# Screening crystals that contain rhenium by their mean nearest-neighbour distance

Our question is which of 11 crystals that contain rhenium has a mean nearest-neighbour distance equal to 2.733 Å, within a tolerance of 0.020 Å. We answer it by calculating one candidate at a time, with PBEsol in VASP 6.6.1.

The table below gives the mean atomic mass of each candidate, which is known in advance.

```
candidate    structure  mean atomic mass (u)
Y2Re4SiGeC2       Amm2                104.74
Mn5Pt2Re          Amm2                106.38
Re3S3N2          P-62m                 85.35
V2ReW          Heusler                117.98
Pt2Re2SnSb         R3m                167.18
Sr2ScReO6        Fm-3m                 50.24
InRe6GeC2       P4/mmm                132.87
TaReW             Amm2                183.67
Y2GaRe4GeC2       Amm2                108.90
MnGa2Pt4Re        R-3m                145.11
CrRe2MoO12        P4mm                 44.52
```

For crystals that contain rhenium, earlier results suggest a simple rule: where the mean atomic mass is higher, the mean nearest-neighbour distance is mostly larger as well. We let this rule guide the search.

The first candidate is CrRe2MoO12, with a calculated mean nearest-neighbour distance of 1.796 Å. Since the value is too low, the next candidate should have a higher mean atomic mass. We take TaReW (183.67 u) and find 2.726 Å. This is the crystal we were looking for, and the search ends here after two runs.